Our question concerns Hf2Mo3C5 (R-3m): what biaxial strain in the (0001) plane brings its volume per atom to 11.14 Å³, give or take 0.01 Å³? To find out, we run PBEsol calculations in VASP. You are limited to the settings 0, +1, +2 and +3 %, and no runs can be made at values in between.

We begin with a run at +1 %, which gives 10.99 Å³. Our current result is too low, and we know that stretching a crystal usually gives it more volume. This tells us which side of the range to search, and the next run, with +2 %, gives 11.03 Å³. Since the last step helped but fell short, we take a further step to +3 %. The result is 11.14 Å³. This lies within the tolerance of the target, so the search ends here.

The table below lists every run described above, in the order in which it was carried out.

```
strain (%)  volume per atom (Å³)
1                          10.99
2                          11.03
3                          11.14
```